The task is to find which of 16 crystals that contain gallium has a minimum direct gap of 2.46 eV, within 0.10 eV. The minimum direct gap is calculated for one candidate at a time with HSE06 in the unnamed plane-wave code.

The volume per atom of each candidate is known from earlier calculations and is listed below.

```
candidate    structure  volume per atom (Å³)
LiGaSeS     I2_12_12_1                 21.63
AlGaIn2Te4       I-42m                 30.85
AlGa4P4N           R3m                 18.32
AlGaAg2O4         R-3m                 11.53
Zn2GaAgTe4       I-42m                 29.92
AlGa2Au3O6        C2/m                 11.73
AlGaCu2S4          I-4                 18.81
GaAlSb2          I-42d                 29.15
Ga2In2Te5S          Cm                 33.13
RbGaSbH           P3m1                 26.67
ZnGaCuSe3           Cm                 22.54
Ga2In2AsP3        Pmm2                 23.58
Ga2O3             Pbcn                  9.36
GaCuS2            R-3m                 19.44
Ga3BP3N             Cm                 15.79
AlGa2Ag3O6        C2/m                 11.69
```

The choice is guided by a trend seen in earlier results for crystals that contain gallium: where the volume per atom is larger, the minimum direct gap is mostly smaller. The first calculation, for AlGa2Au3O6, yielded 1.70 eV. The result falls short of the target. The next candidate is therefore AlGaAg2O4, whose volume per atom is smaller at 11.53 Å³. Its result was 3.86 eV. As the value is too high, the search moved to a larger volume per atom, choosing AlGa2Ag3O6 (11.69 Å³). The calculation gave 2.47 eV. This identifies the crystal in question, and no further candidates were examined.